Using VASP with G0W0@PBEsol, we calculate the band gap of 13 crystals of two elements one at a time, until one reaches 2.953 eV within 0.400 eV. Geometries were relaxed with r2SCAN before the runs reported here.

For guidance, the known mean atomic mass of every candidate is listed here.

```
candidate,structure,mean atomic mass (u)
Li3Sb,P6_3/mmc,35.6
MgO,rock salt,20.2
Li3Bi,Fm-3m,57.4
LiH,rock salt,4.0
TaV,CsCl type,115.9
BeF2,fluorite,15.7
Mn3Fe,Cu3Au type,55.2
MgSe,zinc blende,51.6
ZnO,P6_3/mmc,40.7
BaSe,rock salt,108.2
Ba2S3,I4_1md,74.2
BeF2,P3_121,15.7
AlPt,CsCl type,111.0
```

Earlier results for crystals of two elements show that those with a higher mean atomic mass mostly have a smaller band gap. This guides the choice of candidates.

Starting from AlPt, the calculated band gap is 0.000 eV.

The value lies below the target. Next is BaSe, whose mean atomic mass of 108.2 u is lower, and it gives 3.156 eV.

That matches the target of 2.953 eV, and the search among crystals stops here.